Determination of the biaxial strain in the (001) plane that yields a prescribed lattice thermal conductivity at 300 K in NaMgAs (P4/nmm)

At which biaxial strain in the (001) plane does the lattice thermal conductivity at 300 K of NaMgAs (P4/nmm) come to 2.13 W/(m K), within 0.08 W/(m K)? This is determined below with PBEsol in VASP 6.6.1. The settings considered here are restricted to -2, -1, 0, +1 and +2 %.

Starting at 0 %, the calculation gives 2.52 W/(m K). This value is too high, and a single run does not show in which direction to proceed, so a second run is made at -1 %. It gives 2.93 W/(m K). From a straight line through the two most recent results, the target is expected at about +1.0 %. The run is made at +1 %, the nearest available setting, and gives 2.14 W/(m K). With this value, the target of 2.13 W/(m K) is met within the tolerance, so the search was ended after three runs.

The calculations are summarised below in the order of their execution.

| strain (%) | lattice thermal conductivity at 300 K (W/(m K)) |
|---|---|
| 0 | 2.52 |
| -1 | 2.93 |
| 1 | 2.14 |